Which of 15 crystals of space group I-42m reaches a lattice parameter a of 6.41 Å, to within 0.03 Å? Candidates are calculated in turn with PBE0 in VASP 6.6.1. The mean atomic mass of each candidate is already known and listed below.

```
candidate   mean atomic mass (u)
KMg2GaS4                   35.71
Al4GeSb2Se                 62.88
Mg2AlAgSe4                 62.42
Cu2HgGeTe4                113.84
LiMg2AlSe4                 49.80
AlCd2AuTe4                119.90
LiAlCd2Te4                 96.14
Mg2GaAuS4                  55.44
AlCd2CuTe4                103.22
AlCd2AgTe4                108.76
In4GeSb2Se                106.80
Mg2InCuS4                  44.40
Ga4GeSb2Se                 84.25
LiMg2GaS4                  31.69
Mg2ScCuS4                  35.67
```

For crystals of space group I-42m, earlier results link a higher mean atomic mass with a larger lattice parameter a in most cases, which indicates where to look next. Calculation starts with Al4GeSb2Se, whose lattice parameter a comes out at 5.95 Å. A value that is too low calls for a higher mean atomic mass, so In4GeSb2Se, whose mean atomic mass is 106.80 u, is calculated next, giving 6.36 Å. Joining the last two points by a straight line gives about 112.16 u as the mean atomic mass for the target. Among those left, Cu2HgGeTe4 at 113.84 u is nearest, with a result of 6.18 Å. Against the rule of thumb, the value for Cu2HgGeTe4 is further from the target than before. The mean atomic mass is therefore not all that counts, and further candidates follow. With the result below the target, the search moves to a higher mean atomic mass and takes AlCd2AuTe4 (119.90 u), which gives 6.40 Å. This is the crystal sought, and the search ends.